Density of states near the Fermi level of VN (WC type) as a function of thickness of a film with (11-20) faces

Goal: find the thickness of a film with (11-20) faces at which the density of states near the Fermi level of VN (WC type) equals 0.538 states/eV per atom to within 0.010 states/eV per atom. Method: PBEsol calculations in GPAW. The available settings are 5.4, 6.8, 8.1 and 9.5 Å. Values between them cannot be run.

The first setting tried is 8.1 Å, which gives 0.624 states/eV per atom.
The value is above the target. With only one run we cannot tell which way to move, so we try 9.5 Å. The result is 0.535 states/eV per atom.
No further runs are needed, because this value is within the tolerance. In total, the search took two runs.